## Thickness of a hydrogen-capped film with (110) faces and the minimum direct gap of GeSn (zinc blende)

At which thickness of a hydrogen-capped film with (110) faces does the minimum direct gap of GeSn (zinc blende) equal 1.7 eV, within 0.1 eV? The question is answered by optB88-vdW calculations in CP2K. Before these calculations, the structures had been relaxed with PBE. The setting can take only the values 4.4, 6.6, 8.8 and 11 Å, and no others are available for calculation.

A first calculation at 11 Å gives a value of 0.3 eV. The value from the first run was too low, and that run already used an extreme setting. So the search can only go one way. 6.6 Å comes next and gives 1.0 eV. The last step went the right way but not far enough, so the next run is made further on, at 4.4 Å. It gives 1.7 eV. This result lies within the tolerance, and the search ended.